**Finding the pressure that gives Zn3GaNi3Sb (Amm2) the wanted mean nearest-neighbour distance**

Task: find the pressure at which the mean nearest-neighbour distance of Zn3GaNi3Sb (Amm2) reaches 2.4845 Å, within 0.0020 Å. Each trial is a PBEsol calculation in VASP 6.6.1. The settings that can be run are 0, 4, 8 and 12 GPa, and nothing in between.

Starting at 0 GPa, the result is 2.5054 Å.
So far the result is too high, and it is known that pressure usually brings the atoms closer together. The search therefore continues with 4 GPa and obtains 2.4959 Å.
Drawing a straight line through the last two results gives an estimate of about 8.8 GPa. We run at 8 GPa, the nearest available setting, and get 2.4847 Å.
That is close enough to 2.4845 Å to lie within the tolerance, so the search stops after three runs.